We want to find the pressure at which SiGeO4 (Imm2) has a mean nearest-neighbour distance of 1.6375 Å, within 0.0007 Å. The runs are done with PBE, using VASP. The calculations are limited to a fixed set of settings, namely 0, 2.5, 5 and 7.5 GPa, and no values in between are available.

A first run at 7.5 GPa yields 1.6333 Å. The value so far is too low. Since pressure usually brings the atoms closer together, the next setting should lie on the side this indicates, and so we take 2.5 GPa, which gives 1.6415 Å. A straight line through the last two runs reaches the target at about 4.9 GPa. The nearest available setting is 5 GPa, and it gives 1.6374 Å. The result is close enough to the target of 1.6375 Å, and no further runs are needed.